**Finding the strain along [100] under uniaxial stress for a target effective hole mass in Zr2HfTiO8 (Pm)**

The task is to find the strain along [100] under uniaxial stress that gives Zr2HfTiO8 (Pm) an effective hole mass of 2.775 mₑ. The result may differ from the target by 0.010 mₑ. Each run uses PBE+U in VASP 6.6.1. The crystal structures had been relaxed beforehand with a different method, PBEsol. We can run calculations at the following settings only: 0, +1.2, +2.4 and +3.6 %.

We begin with a run at 0 %. This gives 2.829 mₑ. With the starting setting at the edge of what is available and its result above the target, the search can only proceed in one direction. It moves to +1.2 %, where the calculation returns 2.774 mₑ. The result lies within the tolerance. The search took two runs in total.